Our aim is a pressure of 4.4 GPa for PtSe2 (CdI2 type), within 0.6 GPa. The setting to vary is the isotropic strain, and each run is a PBE+D3(BJ) calculation in the unnamed plane-wave code. Runs can be done at -3, -2.5, -2, -1.5, -1, -0.5, +0.5, +1, +1.5, +2.5 and +3 %, but not at any setting in between or beyond.

At −2.5 %, the first result is 7.6 GPa. The current result is too high. Given that compressing the lattice raises the pressure, the setting −1 % is the sensible next step, and it yields 2.7 GPa. A linear estimate from the last two runs points to about −1.52 %. We use −1.5 %, the nearest setting we can run, and obtain 4.2 GPa. That falls close enough to 4.4 GPa, and the search is done.

All runs from this study are collected in the following table, from first to last.

```
strain (%)  pressure (GPa)
−2.5                   7.6
−1                     2.7
−1.5                   4.2
```